### Searching crystals of space group R3m that contain selenium for a chosen band gap

Our goal is a band gap of 0.45 eV, within 0.05 eV, among 11 crystals of space group R3m that contain selenium. We compute the band gap of one candidate after another with LDA in Quantum ESPRESSO 7.5. Before these calculations, we relax the crystal structures with PBEsol.

We already know the mean atomic mass of every candidate, as the table shows.

```
candidate    mean atomic mass (u)
Ge4SnTe2Se3                 90.13
HgCdSe2                    117.74
CdSnSe2                     97.27
Zn2SeS                      60.45
MgCdSe2                     73.66
Rb2SeI3Cl3                  81.88
AlFeAs2Se6                  70.65
Cd2Hg3Se2S3                108.07
Cd4HgSe2S3                  90.44
GePb4TeSe4                 134.49
ZnBeTeSe                    70.24
```

The choice follows a trend seen in earlier results for crystals of space group R3m that contain selenium. Those with a higher mean atomic mass mostly have a smaller band gap.

1. Our first choice, MgCdSe2, yields 0.97 eV.
2. The value is too high. Next comes CdSnSe2, whose mean atomic mass of 97.27 u is higher, and it gives 0.47 eV.

CdSnSe2 gives 0.47 eV, which meets the target of 0.45 eV.